Tuning the density of Hf2Ti2VN5 (C2/m) by biaxial strain in the (001) plane

Target: a density of 9.050 g/cm³ for Hf2Ti2VN5 (C2/m), within 0.020 g/cm³. Parameter: biaxial strain in the (001) plane. Method: MACE-MPA-0 in MACE 0.3.16. Permitted settings for the runs: -1, 0, +1 and +2 %.

A first calculation at 0 % yields 9.144 g/cm³.

So far the value is too high. It is known that stretching a crystal usually lowers its density. The next setting is therefore +1 %, which gives 9.041 g/cm³.

This meets the target of 9.050 g/cm³ within the tolerance, and the search stops here.

By interpolation between the calculated points, exactly 9.050 g/cm³ corresponds to roughly +0.91 %.